Among 8 crystals of space group P3m1, one with a density of 4.29 g/cm³, within 0.07 g/cm³, is sought. Each candidate gets its own MACE-MPA-0+D3(BJ) calculation in MACE.

Candidates with their known mean atomic mass:

```
candidate,mean atomic mass (u)
TiSi3O8,22
GaInSeS,74
ZrSnS4,56
Mg3ZnSe4,57
Ga2InP3,58
TiPtS4,62
HgZnTe2,130
Ga4Te2SeS,81
```

Guide for the choice: in earlier results for crystals of space group P3m1, mean atomic mass and density mostly rise together, a higher mean atomic mass with a higher density. Starting with HgZnTe2: 6.80 g/cm³. That is too high, so the next candidate should have a lower mean atomic mass: Ga4Te2SeS, with 81 u, which gives 5.07 g/cm³. Linear estimate from the last two results: a mean atomic mass of about 59 u. Next is Ga2InP3 (58 u), the closest left, with 4.33 g/cm³. That matches the target of 4.29 g/cm³ within the tolerance. Search done after three runs.